So for ZnSn3O4 (Pmm2), we're looking for the biaxial strain in the (001) plane where the mean nearest-neighbour distance comes out at 2.1628 Å, within 0.0010 Å. The runs are PBE+D3, done in CP2K. Runs are possible at 0, +1, +2 and +3 %. That's the full list.

At 0 %, the result is 2.1385 Å. That's our starting point. Right now we are too low. Here is the physics: stretching a crystal usually moves its atoms apart. That points to +2 %. The result is 2.1543 Å. Put a straight line through those two points. The target sits at roughly +3.1 %. We run +3 %, the nearest setting, and get 2.1630 Å. Close enough to 2.1628 Å. We can stop.